**Finding a target density of states near the Fermi level among crystals of space group I4/mmm that contain nitrogen**

This section looks for a density of states near the Fermi level of 0.50 states/eV per atom, within 0.01 states/eV per atom, among 12 crystals of space group I4/mmm that contain nitrogen. We compute the density of states near the Fermi level of each candidate separately, with LAK in VASP 6.6.1. All structures were first relaxed with r2SCAN. The calculations here used those structures.

The mean atomic mass of each candidate is already known. The table lists it.

```
candidate,mean atomic mass (u)
ZrHf4N5,87.52
Ta2Nb2CN3,75.22
Ta4CN2,109.12
Hf2TiCN2,74.15
Hf4CN3,96.00
TiNb2N3,45.95
Ti3Mo2N5,40.55
Ti4CN2,33.07
Ti2NbN3,38.44
TiRu2CN2,48.34
HfNb2N3,67.72
Nb4CN2,58.81
```

Among crystals of space group I4/mmm that contain nitrogen, earlier results link a higher mean atomic mass to a lower density of states near the Fermi level in most cases. This guides the search.

First comes Ta2Nb2CN3. Its result is 0.45 states/eV per atom.

The value falls short of the target. A lower mean atomic mass is called for. HfNb2N3 has 67.72 u and gives 0.28 states/eV per atom.

HfNb2N3 does not follow the rule of thumb. Its result is further from the target. Other factors besides the mean atomic mass must matter. We go on. Since the result is too low, Ti3Mo2N5 comes next. Its mean atomic mass of 40.55 u is lower. The calculation gives 0.50 states/eV per atom.

This meets the target of 0.50 states/eV per atom, so the search ends here.